For KYS2 (R-3m), the aim is to find the strain along [11-20] under uniaxial stress at which the volume per atom comes to 26.397 Å³ within 0.010 Å³. Calculations with PET-OMat-S, carried out in UPET, settle the matter. Runs are possible at no settings other than 0, +0.5, +1 and +1.5 %, so the question can be answered only to within the spacing of this set.

A first calculation at +0.5 % yields 26.254 Å³.

It is known that stretching a crystal usually gives it more volume. With the current value too low, this fixes the side on which the search must continue, and the run with +1.5 % returned 26.391 Å³.

That is close enough to 26.397 Å³, so no further run is needed.